Setting the entropy at 298 K of PbF2 (fluorite) through the pressure

This section finds the pressure that gives PbF2 (fluorite) an entropy at 298 K of 32.4 J/(K·mol of atoms). The tolerance is 0.2 J/(K·mol of atoms). PBEsol calculations in VASP are used. The available settings are 5, 10, 15 and 20 GPa. No other settings can be run.

The search begins at 15 GPa, which gives 31.2 J/(K·mol of atoms). The value is too low, and the direction is not yet known. A run at 5 GPa gives 34.0 J/(K·mol of atoms). From a straight line through the last two points, the target lies at about 10.7 GPa. The run at 10 GPa gives 32.3 J/(K·mol of atoms). That is close enough to 32.4 J/(K·mol of atoms). No further runs are needed.